For Ga2O3 (C2/m), the band gap depends on the thickness of a film with (001) faces. Using PBEsol in the unnamed code, we search for the thickness of a film with (001) faces that gives 1.440 eV, within 0.020 eV. Consider only 5.6, 11.3, 16.9 and 22.6 Å, since runs at any other setting are not possible here.

At 11.3 Å, the calculation yields 1.147 eV. Too low. To learn which way to move, a second run follows at 22.6 Å, giving 1.077 eV.

We reverse direction and calculate at 5.6 Å, obtaining 1.428 eV. Since this agrees with the target 1.440 eV within the tolerance, the search stops here.

For reference, every run is collected in the following table, in order of execution.

| thickness (Å) | band gap (eV) |
|---|---|
| 11.3 | 1.147 |
| 22.6 | 1.077 |
| 5.6 | 1.428 |